**Screening of crystals of space group P4/mmm for a given maximum zone-centre phonon frequency without LO shift**

Among 11 crystals of space group P4/mmm, we seek one with a maximum zone-centre phonon frequency without LO shift of 138.1 cm⁻¹ within 20.0 cm⁻¹. The calculations use PET-OMat-S as implemented in UPET, one candidate at a time. For each candidate, the volume per atom is known from previous calculations. These values are shown below.

```
candidate,volume per atom (Å³)
Hg3SnTe2S2,26.61
CoNi6Pd,11.40
Ta2CuRu,15.53
Mn4Ga5Ni,13.21
BaCaHf2O6,14.30
Ti2NiMo,14.74
Sr2MnSnO6,12.86
MnCoNi6,11.07
GaTlAs2,22.67
Ba2VBiO6,15.37
HfZnPd6,15.59
```

Earlier results for crystals of space group P4/mmm show that a larger volume per atom mostly goes with a lower maximum zone-centre phonon frequency without LO shift. This trend guides the choice of candidates. We start with Ti2NiMo, which gives 295.3 cm⁻¹. This exceeds the target. The next candidate has a larger volume per atom. We choose HfZnPd6, with 15.59 Å³, which yields 197.8 cm⁻¹. The result is too high. We therefore pick a crystal with a larger volume per atom: GaTlAs2, at 22.67 Å³. It gives 132.4 cm⁻¹. It matches 138.1 cm⁻¹ within the tolerance. The search ends after three runs.